The question here is at which strain along [001] under uniaxial stress the density of NiRu3 (Cmc2_1) reaches 11.43 g/cm³, within 0.01 g/cm³. I answer it with calculations using PBE in the unnamed plane-wave code. Runs are possible only at the following settings: -3, -2, -1 and 0 %.

Starting at -2 %, the calculation gives 11.53 g/cm³. The value so far is too high. Since stretching a crystal usually lowers its density, the next run moves to 0 %, which gives 11.43 g/cm³. The target of 11.43 g/cm³ is now met within the tolerance, so the search ends after two runs.